## Searching for a wanted substitution energy across tungsten-doped crystals that contain carbon

Which of these 12 tungsten-doped crystals that contain carbon has a substitution energy of 0.8 eV, to within 0.1 eV? To find out, we calculate the substitution energy for one candidate at a time, using MACE-MPA-0 in MACE. Here are the candidates together with their distances to the site's neighbours, taken from earlier calculations.

```
candidate  crystal structure                     defect  mean distance to neighbours (Å)
NbMoCN                  P3m1  W-doped, cell of 36 atoms                           2.2227
Ti2NbAlC2               P3m1  W-doped, cell of 48 atoms                           2.2126
Ta4NbC5                 C2/m  W-doped, cell of 30 atoms                           2.2331
TaNbC                   P3m1  W-doped, cell of 27 atoms                           2.1686
Ta2GaC              P6_3/mmc  W-doped, cell of 32 atoms                           2.1632
TiTaC2                  R-3m  W-doped, cell of 28 atoms                           2.1940
HfTiC2                P4/mmm  W-doped, cell of 32 atoms                           2.2378
TaNb3C3                  R3m  W-doped, cell of 28 atoms                           2.1198
MoC                  WC type  W-doped, cell of 36 atoms                           2.1857
TaVC2                   R-3m  W-doped, cell of 28 atoms                           2.1855
TiCrC2                  R-3m  W-doped, cell of 28 atoms                           2.1025
HfTaNbC3                I4mm  W-doped, cell of 30 atoms                           2.2384
```

Earlier results for tungsten-doped crystals that contain carbon show that those with a larger distance to the site's neighbours mostly have a higher substitution energy as well. We can use this to guide our choice among the candidates.

1. We start with W-doped TiCrC2, whose substitution energy comes out as -0.1 eV.
2. Too low, so next comes W-doped TaNbC with a larger distance to the site's neighbours of 2.1686 Å, giving 0.8 eV.

W-doped TaNbC meets the target with 0.8 eV. The search took two runs.